**Searching crystals that contain cadmium for one with the wanted transverse speed of sound**

To find a crystal with a transverse speed of sound of 1.99 km/s (within 0.05 km/s) among 11 crystals that contain cadmium, I ran MACE-MPA-0 calculations in MACE, one candidate after another. The table below lists each candidate together with its mean atomic mass, known beforehand.

```
candidate           mean atomic mass (u)
ZnGa2In2CdO8 (Pm)                  48.20
ZrCdO3 (R32)                       50.33
Sc4ZnCdO8 (R3m)                    34.69
LiGa2Cd (P2/m)                     64.70
Hf4Cd3SnO12 (Im-3)                 68.09
Mg3Cd5O8 (P3m1)                    47.68
Zn3CdSe2S2 (R3m)                   66.33
Mg2Cd2SeS3 (Amm2)                  56.07
Ca8MgCdSe10 (P3m1)                 62.35
Sc3ZnGaCdO8 (R3m)                  36.46
Mg2ZnCdO4 (P4mm)                   36.30
```

I chose candidates with one trend in mind: in earlier results for crystals that contain cadmium, those with a higher mean atomic mass tend to have a lower transverse speed of sound. For Mg3Cd5O8, the first candidate, the transverse speed of sound came out as 2.23 km/s. With the result too high, I turned to ZrCdO3, which has a higher mean atomic mass (50.33 u), and obtained 2.41 km/s. The value for ZrCdO3 moved away from the target rather than towards it, a sign that the mean atomic mass alone doesn't decide things. Being above the target, this pointed towards a higher mean atomic mass, so I took Mg2Cd2SeS3 next, with a mean atomic mass of 56.07 u, and got 2.06 km/s. Since the result is above the target, I picked Ca8MgCdSe10, whose mean atomic mass is higher, at 62.35 u. It came out at 2.01 km/s. So this is the crystal in question, and the search ended after four runs.